Here 11 crystals that contain carbon are searched for a density of 4.165 g/cm³, within 0.500 g/cm³, with one candidate at a time calculated by RPBE in VASP.

Already known for each candidate is the mean atomic mass, given in the following table.

| candidate | structure | mean atomic mass (u) |
|---|---|---|
| SiC | zinc blende | 20.05 |
| CaBeBC | P3m1 | 17.98 |
| WC | WC type | 97.93 |
| Sc2C | antifluorite | 33.97 |
| Pd3PbC | Pm-3m | 107.69 |
| Ti3AlC | Pm-3m | 36.52 |
| SiC | wurtzite | 20.05 |
| TiC | WC type | 29.94 |
| Re2C | P6_3/mmc | 128.14 |
| HfC | rock salt | 95.25 |
| CO2 | I-42d | 14.67 |

For crystals that contain carbon, earlier results indicate that the density is mostly higher where the mean atomic mass is higher. The search uses this as a guide. For CaBeBC, the first candidate, the result is 2.379 g/cm³. The value falls short, so the choice falls on a higher mean atomic mass: TiC (29.94 u) yields 4.507 g/cm³. Since this is within the tolerance of the target value, this crystal is the one that was looked for, found after two runs.